# Progress on adjusting biaxial strain in the (001) plane to bring the mean nearest-neighbour distance of Al2Ni2CuAg (Amm2) to a target value

Using AM05 in SIESTA 5.4.2, we search for the biaxial strain in the (001) plane that brings the mean nearest-neighbour distance of Al2Ni2CuAg (Amm2) to 2.47 Å, accepting any result within 0.01 Å. We can run the calculation at 0, +1.2, +2.4 and +3.6 %, but not at settings between these values.

Our first calculation was done at +1.2 %. It gives 2.43 Å. Our current value was too low. Physics helps here: stretching a crystal usually moves its atoms apart. That fixes the side of the next setting, +3.6 %, and the run there gave 2.47 Å. This result is inside the tolerance, so the search is complete.